## Finding the share of Cd replaced by Hg that gives ZnCd3S4 (Amm2) a chosen formation energy

The question here is at which share of Cd replaced by Hg the formation energy of ZnCd3S4 (Amm2) reaches -0.335 eV/atom, within 0.030 eV/atom. We answer it with calculations using SevenNet-l3i5 in SevenNet. Calculations are available only at the following settings: 0, 33.3, 66.7 and 100 %.

The first run, at 100 %, gives -0.286 eV/atom.

With the first run at the edge of the range and its value too high, there is just one direction left. We continue with 66.7 % and obtain -0.414 eV/atom.

The target of -0.335 eV/atom lies between the results for 66.7 % and 100 %, two neighbouring settings, and neither comes close enough. The best available is 100 % at -0.286 eV/atom. Interpolating linearly between them puts the target at roughly 87 %.